**Among crystals of space group P-6m2: finding a crystal with a given elastic constant C44**

The question was which of 13 crystals of space group P-6m2 had an elastic constant C44 of 12.9 GPa, within 3.0 GPa. We calculated the elastic constant C44 one candidate at a time, with MACE-MPA-0 in MACE 0.3.16. Each candidate had a mean nearest-neighbour distance from previous calculations. These values are listed below.

| candidate | mean nearest-neighbour distance (Å) |
|---|---|
| ZnBeS2 | 2.2020 |
| MgSnN2 | 2.1542 |
| InAg6Sn | 2.9783 |
| CoRu2Mo | 2.6004 |
| Ti3Fe3Sn2 | 2.6312 |
| Au3Pd3Sn2 | 2.9031 |
| AlGaAg2O4 | 2.0225 |
| Pd2Ru2SiGe | 2.5150 |
| In2CuGeO6 | 1.9722 |
| Y4P2O3 | 2.4405 |
| Na2CdSnO4 | 2.1289 |
| LiCo6B4 | 2.1044 |
| Co7Si4 | 2.2948 |

Among crystals of space group P-6m2, a larger mean nearest-neighbour distance had mostly gone with a lower elastic constant C44 in earlier results. We used this to choose. The search began with CoRu2Mo, which gave 93.1 GPa. The result was above the target. We chose Au3Pd3Sn2, whose mean nearest-neighbour distance was larger at 2.9031 Å. It gave 15.0 GPa. This was the one. It met the target of 12.9 GPa, and the search ended after two runs.